### Volume per atom of CrFeO3 (R-3) as a function of strain along [0001] under uniaxial stress

Using VASP with PBE, we search for the strain along [0001] under uniaxial stress that brings the volume per atom of CrFeO3 (R-3) to 10.13 Å³ within 0.01 Å³. The accessible settings are restricted to -2.4, -1.2, 0, +1.2 and +2.4 %.

The run at +1.2 % returns 10.07 Å³. Because stretching a crystal usually gives it more volume, a value that is too low points to +2.4 %. It gives 10.13 Å³. With this result within tolerance, the search for 10.13 Å³ ends.